Which of 13 crystals of space group R3m has a minimum direct gap of 0.99 eV, within 0.06 eV? Candidates are calculated one at a time with rVV10 in the unnamed code. The table lists the mean atomic mass of the candidates, which is already available.

```
candidate	mean atomic mass (u)
ScSbTe2Se	100
MoS2	53
InBiS3	84
SnBiSbS4	83
WS2	83
GeSb2S4	63
SnPbTeSe	133
GeBiSbSe4	103
BiSbTeSe2	123
WO2	72
Al2TeSe	65
InBiSe3	112
Bi2Te3	160
```

For crystals of space group R3m, earlier results indicate that the minimum direct gap is mostly smaller when the mean atomic mass is higher. This rule guided the next choice. BiSbTeSe2 is calculated first. Its minimum direct gap is 0.30 eV. The value is under the target. Next is InBiS3, whose mean atomic mass is lower, at 84 u. The result is 1.03 eV. This crystal is therefore the one that was looked for.